**InP (wurtzite): mean nearest-neighbour distance as controlled by pressure**

The aim is to find the pressure at which InP (wurtzite) has a mean nearest-neighbour distance of 2.540 Å (tolerance 0.001 Å). Calculations were run with PBEsol in SIESTA. The available settings are limited to 0, 0.5, 1 and 1.5 GPa.

At 0 GPa, the starting point, the result is 2.559 Å. The current value is too high, and pressure usually brings the atoms closer together. The search therefore continued with 1 GPa, which produced 2.547 Å. From a linear estimate the target should lie at roughly 1.58 GPa. The run is made at 1.5 GPa, the closest available setting, and returns 2.541 Å. This is within the tolerance of the target, so the search ends here.